Using VASP and LDA, we search for the strain along [001] under uniaxial stress at which BaSrZr2O6 (Pmm2) reaches a volume per atom of 14.27 Å³ within 0.02 Å³. Calculations are available only at the following settings: -2.4, -1.2, 0, +1.2 and +2.4 %.

A first calculation at 0 % returns 14.09 Å³. Physics tells us that stretching a crystal usually gives it more volume. With the current value too low, the search moves to +2.4 %, which gives 14.26 Å³. Since this result is within the tolerance of the target, no further run is needed.